This exercise finds the pressure giving AlIn2Cu3O6 (C2/m) a density of 6.362 g/cm³, within 0.030 g/cm³. All runs are SevenNet-0 calculations in SevenNet 0.13.0. The choice of settings is limited to 0, 3, 6 and 12 GPa.

A first run at 0 GPa returns 5.815 g/cm³. It is known that pressure raises the density. The value so far is too low, so the next run uses 6 GPa, with a result of 6.077 g/cm³. The linear estimate from the last two runs is about 12.5 GPa. We use the closest setting, 12 GPa, and get 6.358 g/cm³. The result lies within the tolerance, and the target of 6.362 g/cm³ is met after three runs.